Our candidates are 14 crystals that contain carbon. The goal is an elastic constant C12 of 38.0 GPa, within 8.0 GPa. Each calculation uses PBEsol in VASP and covers one crystal.

The table below lists the volume per atom for every candidate, taken from earlier calculations.

| candidate | structure | volume per atom (Å³) |
|---|---|---|
| Hf3C2N | P-3m1 | 11.9 |
| MgGaHC | P4/mmm | 10.5 |
| Hf2TiC2N | P3m1 | 11.2 |
| HfTaC2 | R-3m | 11.5 |
| HfTaCN | P4/mmm | 11.2 |
| Y3PbC | Pm-3m | 22.9 |
| CrMoCN | P-6m2 | 9.0 |
| TiAlC2 | P4/mmm | 9.8 |
| Ta2VCN2 | P3m1 | 10.2 |
| ZrTiC | R3m | 14.8 |
| AlGaCO | P6_3mc | 10.6 |
| AuC6 | P6/mmm | 12.2 |
| Li2P2C | I4/mmm | 23.5 |
| WC | WC type | 10.3 |

To choose, we use what earlier results show for crystals that contain carbon. Those with a larger volume per atom mostly have a lower elastic constant C12. We begin with Hf3C2N and get 128.0 GPa. Too high. The next candidate should have a larger volume per atom. We choose ZrTiC, whose volume per atom is 14.8 Å³, and get 71.0 GPa. The result is too high. We move to a larger volume per atom and take Y3PbC (22.9 Å³). It gives 34.7 GPa. This is the crystal we were looking for.